# Searching among crystals that contain germanium for a chosen effective hole mass

Here the search runs over 9 crystals that contain germanium: the aim is an effective hole mass of 2.874 mₑ, within 0.060 mₑ, and each candidate is calculated on its own with PBE in GPAW. Each structure had first been relaxed with PBEsol, a separate method from that used for the calculations themselves. Previous calculations supply the minimum direct gap of all the candidates, gathered in the table below.

| candidate | minimum direct gap (eV) |
|---|---|
| SiGe2SnO8 (Cmm2) | 1.77 |
| Ge2SnC3 (Imm2) | 1.63 |
| Si11Ge (P3m1) | 0.91 |
| LuTaGe2O6 (Fm-3m) | 1.24 |
| ZrGeO4 (Pmn2_1) | 1.83 |
| SrTi2GeO6 (P4mm) | 2.45 |
| MgGeO3 (C2/m) | 3.00 |
| Si2GeSnO8 (Immm) | 2.51 |
| ZnGeN2 (R-3m) | 1.11 |

Among crystals that contain germanium, a larger minimum direct gap has usually gone hand in hand with a larger effective hole mass. That pattern steers the search. First up is ZnGeN2: its effective hole mass comes out at 0.633 mₑ. The result falls short, pointing to a crystal with a larger minimum direct gap. We take Si2GeSnO8, at 2.51 eV, and obtain 1.357 mₑ. Since the value is below the target, a crystal with a larger minimum direct gap comes next. MgGeO3, whose minimum direct gap is 3.00 eV, yields 2.885 mₑ. That settles it: this is the crystal that meets the target of 2.874 mₑ.